Calculations with PBEsol, performed in GPAW 26.7.0, are used to find the pressure at which Ge6Te2Se3S (C2/m) has a density of 6.30 g/cm³, allowing a deviation of 0.02 g/cm³. Calculations are available only at the settings 0, 1.5, 3 and 4.5 GPa.

Starting at 0 GPa, the calculation produces 5.93 g/cm³. At this stage the value was too low. It is known that pressure raises the density. The search therefore turned to 3 GPa, and the result was 6.19 g/cm³. A linear estimate from the last two results places the target near 4.3 GPa. The closest setting that can be used is 4.5 GPa, and it yields 6.31 g/cm³. That result is within the tolerance, and the search is complete after three runs.